The aim of this series is to determine at which biaxial strain in the (001) plane the Fermi velocity of FeNi2Pt (Pmmm) reaches 2.518 ×10⁵ m/s, within 0.020 ×10⁵ m/s. Calculations with PBEsol in VASP are used to answer this. Calculations can be carried out only at the following settings: -0.8, 0, +0.8 and +1.6 %.

The initial run was made at 0 % and produced 2.644 ×10⁵ m/s. The result lies above the target. Since one run alone does not indicate the direction of change, a further calculation was performed at +1.6 %. It gave 2.485 ×10⁵ m/s. Since the target falls between the values obtained at 0 % and +1.6 %, an intermediate setting, +0.8 %, was chosen next. The result was 2.560 ×10⁵ m/s. The search ends without a setting that satisfies the tolerance. The target of 2.518 ×10⁵ m/s falls between the results for the adjacent settings +0.8 % and +1.6 %, and both remain outside the tolerance. Of these, +1.6 % comes closest, giving 2.485 ×10⁵ m/s. A straight line between the two results would reach the target at about +1.25 %.